Which biaxial strain in the (10-10) plane gives Cd5SeS4 (R3m) a density of 4.78 g/cm³, within 0.01 g/cm³? To find out, we calculate the density with SevenNet-l3i5 in SevenNet 0.13.0 at several settings. The choice is restricted to -1.6, -0.8, 0, +0.8 and +1.6 %, since these are the only settings at which a run can be made.

The search opens with a run at +1.6 %, which gives 4.68 g/cm³. So far the value is too low. Physics gives a clear hint here: stretching a crystal usually lowers its density. Following that hint, we move to +0.8 % and obtain 4.71 g/cm³. A straight line through the last two runs reaches the target at about −1.07 %. The nearest setting available is −0.8 %, which gives 4.78 g/cm³. This meets the tolerance, and no further runs are needed.